Search over biaxial strain in the (001) plane for a chosen mean nearest-neighbour distance of Ti8CN7 (Cmmm)

Question: at which biaxial strain in the (001) plane does the mean nearest-neighbour distance of Ti8CN7 (Cmmm) reach 2.1195 Å, within 0.0009 Å? I answer it with PET-OMat-S calculations in UPET. Runs are possible at 0, +1, +2 and +3 % only, so I have to work with those points.

Starting point: 0 %, giving 2.1221 Å. Result of the first run too high, and that run used the extreme setting at its end of the range. So I can only move one way. +2 % gives 2.1094 Å. The results at 0 % and +2 % bracket the target. I try +1 %, in between, and get 2.1199 Å. That is inside the tolerance, and I need no further runs.